## Screening crystals of space group P-3m1 for a given basal-plane thermal expansion coefficient at 300 K

To find a basal-plane thermal expansion coefficient at 300 K of 6.01 ×10⁻⁶/K, within 0.30 ×10⁻⁶/K, among 11 crystals of space group P-3m1, I ran PBEsol calculations in Quantum ESPRESSO 7.5 for one candidate after another. Listed here is the shear modulus of each candidate, as obtained in earlier calculations.

```
candidate  shear modulus (GPa)
CaCd2P2                  37.81
Y2O3                     51.19
CaMg2Sb2                 27.70
La2SO2                   53.61
CaCd2As2                 31.51
ScIn2N3                 110.00
BaCd2As2                 28.47
SrCd2As2                 30.04
CaCd2Sb2                 20.48
WMoC2                   244.43
SiGe                     53.03
```

For crystals of space group P-3m1, previous results indicate that the shear modulus and the basal-plane thermal expansion coefficient at 300 K tend to move in opposite directions: where the shear modulus is higher, the basal-plane thermal expansion coefficient at 300 K is mostly smaller. This informs the order of candidates.

For the first candidate, CaCd2As2, the basal-plane thermal expansion coefficient at 300 K comes out as 12.75 ×10⁻⁶/K.

Since the result is above the target, I chose a crystal with a higher shear modulus, namely ScIn2N3 (110.00 GPa), which gave 9.39 ×10⁻⁶/K.

The value is too high. Moving to a higher shear modulus, the next candidate was WMoC2, with 244.43 GPa, and it gave 5.80 ×10⁻⁶/K.

With this result, the crystal sought has been found, after three runs.